Which of 12 crystals of space group Cm has an effective hole mass of 1.531 mₑ, within 0.090 mₑ? The effective hole mass is calculated for one candidate at a time. The calculations use r2SCAN+D4 in the unnamed plane-wave code.

We start from known values. Earlier calculations give the band gap of all candidates, listed here.

| candidate | band gap (eV) |
|---|---|
| Al5Ga3As4P4 | 0.698 |
| Zn2AlAgSO3 | 1.021 |
| AlGa2InO6 | 2.998 |
| Al4SbAs3 | 1.558 |
| Al5Ga3Sb4As4 | 0.389 |
| AlIn3O6 | 1.843 |
| In6TeSe2S3 | 0.961 |
| Al2InAsP2 | 1.829 |
| GaIn2As2P | 0.643 |
| In6Te2SeS3 | 0.838 |
| Ba4Cu2Se3O3 | 0.372 |
| ZnGaCuS3 | 1.013 |

Earlier results for crystals of space group Cm show a trend. Those with a larger band gap mostly have a larger effective hole mass. This guides the choice.

Ba4Cu2Se3O3 is calculated first. The result is 0.313 mₑ. The result is below the target. A crystal with a larger band gap is needed. Al4SbAs3 has a band gap of 1.558 eV, and it gives 0.306 mₑ. Against the rule of thumb, Al4SbAs3 moved the result away from the target. The band gap is not the only factor. The search continues. As the result falls short of the target, the search moves to a larger band gap. The next candidate, AlGa2InO6 (2.998 eV), yields 2.816 mₑ. This lies above the target. A smaller band gap should help. AlIn3O6 is taken next, with a band gap of 1.843 eV. The result is 1.492 mₑ. The search ends here. This crystal is the one sought.